We need the biaxial strain in the (0001) plane that brings the volume per atom of ScAlO3 (R3c) to 10.046 Å³, within 0.020 Å³. Runs are made with rigid-ion Morse in LAMMPS. Runs are possible at -1.6, -0.8, 0, +0.8 and +1.6 % only.

The first run is at +0.8 %. It gives 10.139 Å³. The value so far is too high. Since stretching a crystal usually gives it more volume, the next setting is -0.8 %. It gives 9.944 Å³.

A linear estimate puts the target near +0.04 %. The run at 0 %, the nearest available, gives 10.041 Å³. The target was 10.046 Å³. This result is within the tolerance, so the search stops.